**A screen of crystals that contain lutetium for a chosen band gap**

Among 11 crystals that contain lutetium, we looked for one with a band gap of 1.70 eV, within 0.20 eV. The band gap was calculated with PBE in SIESTA 5.4.2, candidate by candidate. The crystal structures had been relaxed with PBEsol before these calculations.

The table below lists the known mean atomic mass of each candidate.

```
candidate         structure  mean atomic mass (u)
Lu2CoRhC2              Pmmm                 89.30
LuYO3              P6_3/mmc                 62.37
LuAuSn         half-Heusler                163.55
LuNi2Si2             I4/mmm                 69.71
LuAg              CsCl type                141.42
LaLuO3               P2_1/m                 72.38
LuGa2BiO6             P-3m1                 61.94
Lu4AlGaIn4N10            Pm                 69.80
LuNi4Sn               F-43m                 88.08
LuYO3                 P-3m1                 62.37
LuNbO4                 P2_1                 55.31
```

We relied on a trend seen in crystals that contain lutetium. Where the mean atomic mass was higher, the band gap was mostly smaller. The next candidate was picked on that basis. LuNi2Si2 was calculated first. The band gap was 0.00 eV. Too low. The next candidate needed a lower mean atomic mass. LuNbO4 had 55.31 u and gave 2.62 eV. We drew a straight line through the last two results. It reached the target at a mean atomic mass of about 60.37 u. The closest remaining candidate was LuGa2BiO6 (61.94 u). It gave 1.73 eV. This was the one. It met the target of 1.70 eV, and the search ended after three runs.